# A search of crystals of four elements for a given band gap

Target: a band gap of 1.351 eV, within 0.100 eV, among 14 crystals of four elements. Method: WC in GPAW 26.7.0, one candidate per run. All calculations start from structures that were relaxed earlier with PBE. Known values of the mean atomic mass for the candidates are as follows.

| candidate | structure | mean atomic mass (u) |
|---|---|---|
| TaSn2BiO6 | Fm-3m | 72 |
| ScSn2BiO6 | Imm2 | 59 |
| CdHgSeS | P3m1 | 106 |
| LaYRh6Sn4 | P6/mmm | 110 |
| LiAgI2O6 | P3 | 46 |
| TaCoSi2Ge2 | R3m | 74 |
| Zr2HfTiO8 | P-42m | 45 |
| SrSn2PbO6 | I-42m | 63 |
| YCd4BiO4 | P4/mmm | 81 |
| SrZr2PbO6 | Pmm2 | 57 |
| Ni3Pd3Si2Ge | P-6 | 69 |
| CdSnTeSe | C2 | 109 |
| Ge2Bi2Te4S | Cm | 123 |
| ZrSi2GeO8 | P2/m | 29 |

Earlier results for crystals of four elements show that those with a higher mean atomic mass mostly have a smaller band gap. This guides the choice of the next candidate.

The first candidate is CdHgSeS, with a band gap of 0.000 eV. Since the value is too low, the next crystal should have a lower mean atomic mass. The choice is TaCoSi2Ge2, at 74 u, and it yields 0.000 eV. The value is too low. We move to a lower mean atomic mass and take Zr2HfTiO8 (45 u), which gives 3.346 eV. From the last two points, a straight line suggests a mean atomic mass of about 62 u. Among those left, SrSn2PbO6 is closest at 63 u. Its result is 1.313 eV. That is within the tolerance, so this is the crystal the search was meant to find.